**Matching a required band gap across crystals that contain mercury**

We sought to identify which of 10 crystals that contain mercury has a band gap of 2.15 eV, to within 0.04 eV, by calculating the band gap of one candidate at a time with PBEsol0 in VASP. Structural relaxation had been performed separately, using PBEsol, before the properties were calculated. The candidates and their known mean atomic masses are listed in the table below.

| candidate | structure | mean atomic mass (u) |
|---|---|---|
| Na2HgSnSe3S | Cm | 79 |
| HgPb3Te3Se | R3m | 160 |
| Hg2TeS | P-4m2 | 140 |
| Li2HgSnSe3S | Cm | 75 |
| Zn2Hg2SeS3 | P3m1 | 88 |
| ZnHg2Te3 | I-4m2 | 142 |
| Mg3HgTe3Se | R3m | 92 |
| MgHgO2 | P3m1 | 64 |
| Mg2Hg3Te5 | Imm2 | 129 |
| CdHg2S3 | Cm | 102 |

Earlier data for crystals that contain mercury suggest that the mean atomic mass and the band gap vary in opposite directions: where the mean atomic mass is higher, the band gap is mostly smaller. The choice of candidates followed this pattern.

1. For the first candidate, HgPb3Te3Se, the calculation gave 1.59 eV.
2. The result lies below the target. The next candidate, Mg2Hg3Te5, has a lower mean atomic mass (129 u) and gave 1.61 eV.
3. To raise the value, a candidate with a lower mean atomic mass was selected. Mg3HgTe3Se, with 92 u, gave 2.17 eV.

As the value lies within the tolerance, this is the crystal sought, found after three runs.